This entry looks for the strain along [010] under uniaxial stress at which Al4GaP5 (Imm2) has a volume per atom of 20.455 Å³, within 0.010 Å³. The runs use r2SCAN in the unnamed code. The settings that can be computed are -1, -0.5, 0, +0.5 and +1 %.

The search starts at 0 %. The result there is 20.502 Å³. A value that is too high calls for a change of setting. It is known that stretching a crystal usually gives it more volume. This points to -1 %. With -1 %, the value is 20.398 Å³. The last two points, joined by a straight line, meet the target at about -0.45 %. The closest setting on offer is -0.5 %. There the value is 20.451 Å³. The search ends here, after three runs. The result is within the tolerance.